Ag3Sb (Pmm2): locating the biaxial strain in the (100) plane that yields a chosen mean nearest-neighbour distance

Using PBE in Quantum ESPRESSO 7.5, runs on Ag3Sb (Pmm2) are made at several values of biaxial strain in the (100) plane until the mean nearest-neighbour distance comes to 2.9648 Å, within 0.0020 Å. It should be recorded that runs were possible at -2, -1, 0, +1 and +2 % and at no other settings.

Starting at −1 %, the calculation yielded 2.9530 Å.

It is known that stretching a crystal usually moves its atoms apart. As the present value is too low, the search moved to +1 %, which gave 2.9765 Å.

A linear estimate from the last two results places the target near 0.0 %. The run at 0 %, the closest setting available, gave 2.9641 Å.

The target is thus met within the tolerance, and the search concludes.

For reference, all runs are collected in the following table in chronological order.

| strain (%) | mean nearest-neighbour distance (Å) |
|---|---|
| −1 | 2.9530 |
| 1 | 2.9765 |
| 0 | 2.9641 |